The aim is to find, among 8 crystals with the antifluorite structure, one with a shear modulus of 28.7 GPa within 1.0 GPa. Candidates are calculated one at a time with r2SCAN+D3(BJ) in GPAW. The mean nearest-neighbour distance of every candidate is known from previous calculations and is tabulated as follows.

| candidate | mean nearest-neighbour distance (Å) |
|---|---|
| Mg2Pb | 2.94 |
| Mg2Sn | 2.91 |
| Rb2Te | 3.67 |
| Li2Se | 2.58 |
| Rb2Se | 3.46 |
| Li2Te | 2.80 |
| Rb2S | 3.34 |
| Li2S | 2.45 |

Previous calculations on crystals with the antifluorite structure show a tendency for the shear modulus to be lower when the mean nearest-neighbour distance is larger, and this informs the selection. First, Rb2S is calculated, giving 7.7 GPa. The result falls short of the target, so the search turns to a smaller mean nearest-neighbour distance. With Li2Te, whose mean nearest-neighbour distance is 2.80 Å, the value is 20.5 GPa. The last two results, joined by a straight line, point to a mean nearest-neighbour distance near 2.45 Å. The closest remaining candidate, Li2S (2.45 Å), gives 36.2 GPa. By a linear estimate from the last two results, the target corresponds to a mean nearest-neighbour distance of about 2.62 Å. The nearest remaining candidate is Li2Se, at 2.58 Å. It gives 29.3 GPa. This lies within the tolerance of the target, and the crystal is the one looked for. The search ends after four runs.